Question: at which biaxial strain in the (001) plane does the strain normal to the plane of HfNiSiGe (Pm) reach 2.4 %, within 0.2 %? Calculations with PET-OMat-S in UPET are used to answer it. Runs are available only at -2.4, -1.2, +1.2 and +2.4 %.

At -1.2 %, the starting point, the result is 1.2 %.

The value so far is too low. Since a crystal that is stretched in a plane usually gets thinner across it, the next run moves to -2.4 %, which gives 2.3 %. That is within tolerance of the target, so the search stops here.